## The share of Se replaced by S at which MgSe (zinc blende) reaches a given volume per atom

To find the share of Se replaced by S at which MgSe (zinc blende) has a volume per atom of 22.666 Å³ (within 0.200 Å³), calculations were run with PBEsol using GPAW 26.7.0. Calculations exist at 0, 25, 50 and 100 %. Settings in between were not run.

A first run is made at 0 %. It gives 26.148 Å³.

The first run used a setting at one end of the available range, and its value came out too high. Only settings on one side of it remain, so the next run uses 50 %. It gives 24.284 Å³.

A linear estimate from the last two runs gives about 93 %. The next run is therefore at 100 %, the nearest available setting, and the result is 22.551 Å³.

This is within the tolerance, and the search ends after three runs.

The table below lists all of the runs described above, in the order in which they were made.

| share replaced (%) | volume per atom (Å³) |
|---|---|
| 0 | 26.148 |
| 50 | 24.284 |
| 100 | 22.551 |